# Matching a target band gap among crystals that contain aluminium

This brief searches 12 crystals that contain aluminium for one whose band gap is 1.265 eV, to within 0.100 eV. Each candidate is calculated in turn with PBEsol+D3, using GPAW. All geometries had been relaxed with r2SCAN prior to the calculations reported here. Each candidate is listed here with its mean atomic mass, which needs no new calculation.

```
candidate       structure  mean atomic mass (u)
BaAl3Cu              I4mm                 56.36
Al2Ga3In4BSb10         C2                 97.54
MgAl2C2             P-3m1                 20.46
InAlSb2               R3m                 96.33
Al2O3                C2/m                 20.39
Al3InP4             P-4m2                 39.96
Al3InAsP3            Pmm2                 45.45
AlSiCN               P3m1                 20.27
Be2AlCuS4           I-42m                 29.60
AlGa4Sb5             Imm2                 91.47
AlP              wurtzite                 28.98
Al3InAs2P2           Pmm2                 50.94
```

Among crystals that contain aluminium, a higher mean atomic mass mostly goes with a smaller band gap, according to earlier results. The search uses this to choose the next candidate.

The first candidate is InAlSb2, and its band gap comes out as 0.347 eV.

The value falls short of the target, so the next choice is AlGa4Sb5, whose mean atomic mass is lower at 91.47 u. Its result is 0.236 eV.

Contrary to the rule of thumb, AlGa4Sb5 took the value further from the target. The mean atomic mass is clearly not all that counts, and the search continues. Since the value is too low, we turn to Al3InAs2P2, with a lower mean atomic mass of 50.94 u. The result is 1.180 eV.

This crystal meets the target within the tolerance, which ends the search after three runs.